At which biaxial strain in the (0001) plane does the in-plane stress of ZrMoN2 (P-6m2) come to −3.46 GPa, within 0.80 GPa? We answer this with calculations using PET-MAD-S 1.6 in UPET. Only the settings -1.5, -0.75, +0.75 and +1.5 % were available for the calculations.

Starting with +1.5 %, we get 7.81 GPa. The value so far is too high. Since more stretching needs more tensile stress, the next setting should lie on the side that corrects this, so we try +0.75 %, which gives 3.94 GPa. A linear estimate from the last two runs puts the target near −0.68 %, so we run at −0.75 %, the closest setting available, and get −4.01 GPa. The result is within the tolerance, so the search is complete after three runs in total.